# Target surface energy of VO2 (P4_2/mnm) and the corresponding thickness of a film with (100) faces

A surface energy of 1.023 J/m², within 0.010 J/m², was sought for VO2 (P4_2/mnm) by varying the thickness of a film with (100) faces. All runs were performed with LDA in GPAW 26.7.0. Only the values 4.5, 6.8, 9.1 and 11.3 Å can be sampled in the calculations.

The calculation at 11.3 Å, the first of the series, gave 0.906 J/m². With the first run placed at the end of the range and its value found to be too low, the settings on one side were excluded. The calculation at 6.8 Å followed and gave 1.016 J/m². This lies within the tolerance, and the search was ended after two runs.